A search was undertaken among 13 crystals of space group P-6m2 for a shear modulus of 23.7 GPa, within 4.0 GPa. Candidates are treated individually, with PET-OMat-S in UPET. Earlier calculations provide the mean nearest-neighbour distance for every candidate, as set out in the following table.

\begin{tabular}{lr}
\hline
candidate & mean nearest-neighbour distance (Å) \\
\hline
ZrTiCrC & 2.35 \\
Cr4GaSiC2 & 2.12 \\
ZrCo6Si2Ge4 & 2.42 \\
Zr4AlInC2 & 2.51 \\
Cr6AlSiC4 & 2.07 \\
Mn2SiSn & 2.50 \\
Al7Co & 2.68 \\
ZrHfFe4 & 2.60 \\
Ca2AgAuP2 & 2.72 \\
Al2NiAgSn2 & 2.66 \\
TaNbGaCo3 & 2.50 \\
LiGd2ZnIn2 & 2.96 \\
Ru3Si2 & 2.45 \\
\hline
\end{tabular}

Earlier results for crystals of space group P-6m2 show that those with a larger mean nearest-neighbour distance mostly have a lower shear modulus, and this guides the choice of candidates.

1. The first candidate is TaNbGaCo3, whose shear modulus comes out as 84.9 GPa.
2. The last result is too high, so a crystal with a larger mean nearest-neighbour distance was taken next: LiGd2ZnIn2, with a mean nearest-neighbour distance of 2.96 Å. It gave 26.3 GPa.

As this agrees with the target of 23.7 GPa, the crystal in question is the one sought, found after two runs.